The runs below search for the thickness of a film with (10-10) faces that gives CdSe (wurtzite) a mean nearest-neighbour distance of 2.6369 Å, allowing 0.0020 Å either way. They were done with PBE in GPAW 26.7.0. The data set contains runs for 3.8, 7.6, 11.4 and 15.2 Å, and for no other settings.

The first run, at 3.8 Å, gives 2.6001 Å.

The search started at one end of the available settings. That first value is too low, so the remaining candidates all lie on one side, and 7.6 Å comes next. Its result is 2.6023 Å.

Moving further in the same direction, the run at 11.4 Å gives 2.6234 Å.

That moved toward the target without reaching it. Going further, to 15.2 Å, gives 2.6363 Å.

This is within the tolerance, and the search ends after four runs.

Below, the runs described in this section are gathered in one table, kept in the order in which they were made.

| thickness (Å) | mean nearest-neighbour distance (Å) |
|---|---|
| 3.8 | 2.6001 |
| 7.6 | 2.6023 |
| 11.4 | 2.6234 |
| 15.2 | 2.6363 |